This section determines the pressure that brings the lattice parameter c of SiO2 (P3_121) to 5.341 Å, to within 0.010 Å, using PBEsol as implemented in VASP. Calculations are available only at the settings 0, 3, 6 and 9 GPa.

The search begins at 0 GPa, where the result is 5.453 Å. The value so far is too high. Since pressure usually shortens the lattice parameters, the next run used 6 GPa, which gave 5.280 Å.

The last two results, joined by a straight line, point to about 3.9 GPa. Since the nearest available setting is 3 GPa, the next run is made there. It gives 5.344 Å. The result falls within the tolerance, which ends the search after three runs.

Each run mentioned above appears in the table below, listed in the order of its calculation.

| pressure (GPa) | c (Å) |
|---|---|
| 0 | 5.453 |
| 6 | 5.280 |
| 3 | 5.344 |